# Searching crystals that contain niobium for a target formation energy

Which of 11 crystals that contain niobium has a formation energy of -1.07 eV/atom, within 0.05 eV/atom? Candidates were calculated one after another with PBE in GPAW. Values of the volume per atom from earlier calculations are available for all candidates and are collected in the table below.

```
candidate  structure  volume per atom (Å³)
TiNb2CN2        I4mm                  10.6
Nb4AlGaC2      P-6m2                  14.6
TaNbB2        P4/mmm                  12.2
KScNb2O6      P4/mmm                  12.7
HfTaNb2C4      P-6m2                  13.6
NbW7           Im-3m                  16.3
Ti3Nb           Amm2                  17.5
Nb3N5           Cmcm                  12.9
NbTlC2        P6_3mc                  16.5
NbW2MoC4        Cmm2                  10.7
KNbAg2S4       I-42m                  26.0
```

The choice of the next candidate was based on earlier results for crystals that contain niobium, in which a larger volume per atom mostly accompanies a higher formation energy. For NbW2MoC4, the first candidate, the calculated formation energy is -0.21 eV/atom. Being too high, the value calls for a smaller volume per atom. For TiNb2CN2, with 10.6 Å³, the result is -1.10 eV/atom. This crystal is therefore the one sought, and the search ended after two runs.